A crystal with the wanted change in volume per atom among niobium-doped crystals that contain oxygen

You want to know which of 14 niobium-doped crystals that contain oxygen comes to a change in volume per atom of -0.79 %, give or take 0.10 %. I work through them one at a time with PBE in the unnamed plane-wave code. The table below lists the distance to the site's neighbours of each candidate from earlier calculations.

```
candidate    crystal structure                      defect  mean distance to neighbours (Å)
Zr3HfO8                   Pmm2  Nb-doped, cell of 48 atoms                             2.00
ZrO2                    P2_1/c  Nb-doped, cell of 24 atoms                             2.14
ZrHf3O8                   Amm2  Nb-doped, cell of 24 atoms                             2.01
HfTiO4                      Cm  Nb-doped, cell of 48 atoms                             2.04
Si3GeO8                   Cmmm  Nb-doped, cell of 48 atoms                             2.00
GeO2                      C2/m  Nb-doped, cell of 36 atoms                             1.94
ZrRuO4                    Cmmm  Nb-doped, cell of 24 atoms                             2.00
WMoO6                   P4/mmm  Nb-doped, cell of 32 atoms                             1.97
TiCoO3                     R-3  Nb-doped, cell of 40 atoms                             2.02
Ba4Ti2PtO10               Cmce  Nb-doped, cell of 34 atoms                             2.00
Zr4HfO10                  I4/m  Nb-doped, cell of 60 atoms                             2.19
Ba2TiSnO6                Fm-3m  Nb-doped, cell of 40 atoms                             2.00
ZrHfTi2O8                 Pmm2  Nb-doped, cell of 24 atoms                             2.02
Ba2TiRuO6               P4/mmm  Nb-doped, cell of 40 atoms                             2.00
```

For niobium-doped crystals that contain oxygen, earlier results show the change in volume per atom mostly falling as the distance to the site's neighbours rises. I use this to pick the next candidate. The first candidate is Nb-doped ZrRuO4, with a change in volume per atom of 1.39 %. Too high, so I move to a larger distance to the site's neighbours. Nb-doped ZrO2 has 2.14 Å and comes out at -0.85 %. This lies within the tolerance, so the search ends with this crystal after two runs.